The question considered here is which of 11 crystals of four elements has a transverse speed of sound of 2.45 km/s, within 0.10 km/s. The transverse speed of sound is calculated for one candidate at a time with LDA in the unnamed plane-wave code.

The table below gives, for each candidate, the volume per atom obtained in earlier calculations.

| candidate | volume per atom (Å³) |
|---|---|
| PdPt3Te5Se3 (R3) | 21.6 |
| Y2ScInN4 (R-3m) | 12.7 |
| GeSnSeS3 (C2/m) | 21.3 |
| ZnFe2Co4Si (P4/nmm) | 10.5 |
| SrCaSn2O6 (P4/mmm) | 12.8 |
| ThHfSi2O8 (I-4m2) | 11.8 |
| Zn5CdS5O (P3m1) | 18.1 |
| Cs2RbTaO8 (I-42m) | 16.6 |
| InNiCuPd (Pmmm) | 13.4 |
| Na2TaNbO6 (P4/mmm) | 12.0 |
| Hg6TeSe3S2 (P3m1) | 27.6 |

Earlier results for crystals of four elements show that those with a larger volume per atom mostly have a lower transverse speed of sound. This guides the choice of candidates.

For SrCaSn2O6, the first candidate, the calculation yields 3.95 km/s.

Being too high, this result points to a crystal with a larger volume per atom. The choice falls on GeSnSeS3 (21.3 Å³), which yields 2.47 km/s.

This value agrees with the target of 2.45 km/s within the tolerance, so this crystal is the one sought.